For MgSnPb4S6 (P2/m), the biaxial strain in the (100) plane is varied until the volume per atom comes to 25.386 Å³ within 0.020 Å³. Method: PBE, program: CP2K. Runs are possible only at the following settings: 0, +0.5, +1 and +1.5 %.

The search begins at +0.5 %, which gives 25.538 Å³. Because stretching a crystal usually gives it more volume, and the value obtained so far is too high, the search was moved to 0 %. This run gave 25.392 Å³. The result lies within the tolerance of the target, so the search was ended after two runs.